We have 9 crystals that contain niobium and want one with a Young's modulus of 318 GPa, give or take 4 GPa. The Young's modulus is calculated with PET-MAD-S 1.6, using UPET, for one crystal at a time. The following table gives the formation energy for each candidate, as obtained in earlier calculations.

```
candidate  structure  formation energy (eV/atom)
Ti2NbN3       I4/mmm                     -1.7032
Nb2SiC          R-3m                     -0.5242
Ta5NbN6           Cm                     -1.2990
ZrNbN2         P-3m1                     -1.5473
Nb4AsP3           Cm                     -1.0277
NbWC             R3m                     -0.2958
TaNb5Sb6          Cm                     -0.1637
Nb6CN2          P312                     -0.9148
Ti2NbMoN4       Cmmm                     -1.3288
```

Earlier results for crystals that contain niobium suggest a trend: a higher formation energy usually comes with a lower Young's modulus. The choice of candidates follows this trend.

Our first calculation is for Ti2NbMoN4, with a result of 288 GPa. That is too low, so we turn to a crystal with a lower formation energy: ZrNbN2, with -1.5473 eV/atom. It gives 268 GPa. With ZrNbN2, the result moved away from the target although the formation energy pointed the other way. We take this into account and go on. To bring the result up, we pick a crystal with a lower formation energy, namely Ti2NbN3 at -1.7032 eV/atom. The calculation gives 316 GPa. This crystal meets the target of 318 GPa within the tolerance, so it is the one we were looking for. The search took three runs.